### Adjusting biaxial strain in the (110) plane to reach a set mean nearest-neighbour distance for Pt2Si (I4/mmm)

The biaxial strain in the (110) plane is sought at which Pt2Si (I4/mmm) has a mean nearest-neighbour distance of 2.4800 Å (tolerance 0.0020 Å). Runs are done with PBEsol in VASP. Runs can only be made at the following settings: 0, +1.2, +2.4 and +3.6 %.

At 0 %, the first calculation yields 2.4640 Å. Status: the value is too low. It is known that stretching a crystal usually moves its atoms apart. Setting +1.2 % lies on the side this indicates, and its result is 2.4788 Å. This meets the target: at +1.2 % the value is 2.4788 Å, after two runs.